## Finding the thickness of a film with (001) faces that gives BaCO3 (Pnma) the wanted mean nearest-neighbour distance

At which thickness of a film with (001) faces does the mean nearest-neighbour distance of BaCO3 (Pnma) come to 1.5572 Å, within 0.0006 Å? Calculations with LDA in GPAW answer this. Runs are possible at 4.4, 8.9, 13.3 and 17.8 Å and at no other setting.

Starting at 8.9 Å, the calculation gives 1.5525 Å.
That is below the target, but one point does not tell which way to go. A run at 17.8 Å gives 1.5592 Å.
The results at 8.9 Å and 17.8 Å bracket the target. A run at 13.3 Å, between them, gives 1.5569 Å.
That result is close enough to 1.5572 Å, and the search stops.